Calculations with PET-OMat-S, performed in UPET, are used to locate the biaxial strain in the (11-20) plane at which AlN (wurtzite) has a mean nearest-neighbour distance of 1.9067 Å, within 0.0007 Å. Within this study, a crystal can be computed at 0, +0.8, +1.6 and +2.4 % only.

The search begins at 0 %, where the result is 1.9019 Å.

It is well established that stretching a crystal usually moves its atoms apart. As the current result was too low, the setting +0.8 % was the sensible next choice, and it returned 1.9067 Å. That is close enough to the target of 1.9067 Å, so the search stops after two runs.